Tuning the density of Ti3NbSi4 (Pmmm) by biaxial strain in the (001) plane

The density of Ti3NbSi4 (Pmmm) should come to 4.945 g/cm³, within 0.010 g/cm³. I search over the biaxial strain in the (001) plane, with PET-OMat-S in UPET. The available settings are -2.4, -1.2, 0, +1.2 and +2.4 %, and nothing in between.

Starting point 0 %. Result: 4.807 g/cm³. So far the result is too low. I know that stretching a crystal usually lowers its density. That points to -2.4 %, and there I got 4.944 g/cm³. That meets the target of 4.945 g/cm³, and I end the search.